## The pressure at which ZnS (R3m) reaches a target density

The aim was to find the pressure that brings the density of ZnS (R3m) to 4.1 g/cm³, within 0.1 g/cm³. The calculations used PBE+D3(BJ) in CP2K 2026.2. No setting other than 0, 3, 6 and 12 GPa is accessible to the calculations.

The starting point was 6 GPa, which gave 4.4 g/cm³. So far the result is too high. It is known that pressure raises the density. The search therefore moves to 3 GPa. There the value is 4.3 g/cm³.

From the last two runs, a linear estimate puts the target at about −3.0 GPa. The run at the nearest setting, 0 GPa, yielded 4.1 g/cm³. This meets the tolerance. In total, the search required three runs.